## Finding a crystal with the right lattice parameter c among crystals of space group P31m that contain sulfur

Which of these 12 crystals of space group P31m that contain sulfur has a lattice parameter c of 6.7256 Å? We accept anything within 0.0400 Å and check candidates one by one with PBE calculations in the unnamed code.

The table below gives the mean atomic mass of each candidate, which we know in advance.

```
candidate      mean atomic mass (u)
Mg2Zn3CdSe3S3                  57.5
Zn3Pb3TeSe3S2                 103.9
Cd6TeSe2S3                     88.0
Cd3Hg3Te2SeS3                 114.1
Mg6Te2SeS3                     48.0
Zn3Cd3TeSe3S2                  80.2
Mg2Zn3SnSe3S3                  58.0
Hg6Te2SeS3                    136.2
Mg3Zn3TeSe3S2                  58.1
Cd3Hg3TeSe2S3                 110.1
Zn6Te2SeS3                     68.6
MgZn3Sn2Se3S3                  65.9
```

Among crystals of space group P31m that contain sulfur, earlier results show that a higher mean atomic mass mostly comes with a larger lattice parameter c. This guides which candidate we try next.

Starting with Cd3Hg3TeSe2S3, the lattice parameter c is 7.1366 Å. Too high. Zn3Cd3TeSe3S2, whose mean atomic mass is 80.2 u, is lower in mean atomic mass and gives 6.9060 Å. A straight line through the last two results puts the target at a mean atomic mass of about 56.8 u. Of the crystals left, Mg2Zn3CdSe3S3 comes closest with 57.5 u, and it gives 6.7115 Å. That matches the target of 6.7256 Å, and we can stop after three runs.